Target: a minimum direct gap of 1.103 eV, within 0.070 eV, among 12 crystals that contain arsenic. Each candidate is calculated in turn using r2SCAN in the unnamed plane-wave code. Structures come from an earlier relaxation with PBE. Each candidate's mean atomic mass is known in advance:

| candidate | structure | mean atomic mass (u) |
|---|---|---|
| Li4CuAgAs2 | R3m | 43.63 |
| NaCdAsO4 | Pnma | 39.19 |
| Ga3As2P | Imm2 | 65.00 |
| Ba2Cd2BiAsF2 | P4mm | 102.67 |
| Ga2In3As2P3 | Cm | 72.67 |
| Al2AsP | Cm | 39.96 |
| AlGa2In2As5 | R3m | 77.07 |
| Ga5InAsP5 | P3m1 | 57.77 |
| AlGa2In3As6 | Cm | 80.03 |
| Al3In2As5 | C2 | 68.52 |
| In5As2P3 | Cm | 81.69 |
| AlInAsP | R3m | 61.92 |

Among crystals that contain arsenic, a higher mean atomic mass has mostly gone with a smaller minimum direct gap in earlier results. The choice follows this.

A first calculation, for Al2AsP, gives 2.103 eV. Above target. Next is Ga3As2P, whose mean atomic mass is higher, at 65.00 u. It returns 1.064 eV. The search ends with this crystal, which meets the target after two runs.